Among 16 crystals of space group I4_1md, we look for one with a volume per atom of 8.34 Å³ ± 0.90 Å³. Candidates are calculated one by one with PBE in VASP 6.6.1.

Already known for every candidate is its mean atomic mass:

| candidate | mean atomic mass (u) |
|---|---|
| TiNbO4 | 34.13 |
| HfGeO4 | 52.52 |
| As2TeS2 | 68.31 |
| VCrO4 | 27.82 |
| CrFeB2 | 32.37 |
| CaNiAs | 57.90 |
| PrAlSn | 95.53 |
| Sr3Ni3SbAs2 | 78.95 |
| TaVO4 | 49.31 |
| HfSiO4 | 45.10 |
| SiGeO4 | 27.45 |
| WMoB2 | 75.35 |
| HoNiP | 84.87 |
| LaInPb | 153.64 |
| HfSnO4 | 60.20 |
| ScMnP | 43.62 |

In earlier results for crystals of space group I4_1md, mean atomic masses and volumes per atom mostly rise together. A higher mean atomic mass thus suggests a larger volume per atom.

First candidate: As2TeS2, with 30.33 Å³. To lower the result, the next crystal has a lower mean atomic mass: SiGeO4, 27.45 u, giving 8.96 Å³. With this result the target 8.34 Å³ is met, and this crystal is the answer.